**Selecting a crystal by lattice parameter b from among crystals of space group Pmc2_1 that contain selenium**

The aim is to find, among 8 crystals of space group Pmc2_1 that contain selenium, one with a lattice parameter b of 7.6865 Å within 0.0100 Å. Candidates are calculated one by one using Stillinger-Weber in LAMMPS. The mean atomic mass of each candidate is already known and is listed below.

```
candidate	mean atomic mass (u)
Zn2SeS	60
ZnCdSe2	84
Zn2TeSe	84
Cd2SeS	84
Hg2TeSe	152
Hg2SeS	128
ZnCd3Se4	90
ZnCdSeS	72
```

Earlier results for crystals of space group Pmc2_1 that contain selenium show that those with a higher mean atomic mass mostly have a larger lattice parameter b, and this guides the choice of the next candidate.

First, Zn2SeS is calculated, giving 6.8345 Å.

As the value falls short of the target, a crystal with a higher mean atomic mass is chosen next. This is Hg2TeSe, at 152 u, and the result is 7.6906 Å.

This crystal meets the target of 7.6865 Å, which concludes the search after two runs.